r2SCAN calculations in VASP 6.6.1 are used to identify, among 8 crystals with the antifluorite structure, a crystal whose melting point equals 1450.70 K within 20.00 K. One candidate is calculated at a time. Melting was simulated with a machine-learned potential, and the result corrected to r2SCAN.

The Debye temperature of each candidate, as known from earlier calculations, is listed in the following table.

| candidate | elastic Debye temperature (K) |
|---|---|
| Al2Au | 310 |
| Ca2Si | 391 |
| Mg2Ge | 472 |
| Mg2Si | 601 |
| Mg2Pb | 261 |
| K2Se | 192 |
| Al2Pt | 307 |
| Rb2Se | 137 |

For crystals with the antifluorite structure, it is known from earlier results that the melting point is mostly higher where the Debye temperature is higher. This relation is applied when candidates are chosen.

The first candidate, Al2Au, yields a melting point of 1416.87 K. Since this result is too low, a crystal with a higher Debye temperature is selected next: Ca2Si, with 391 K, which gives 1461.27 K. With this value, the target of 1450.70 K is reached, and this crystal was taken as the answer after two runs.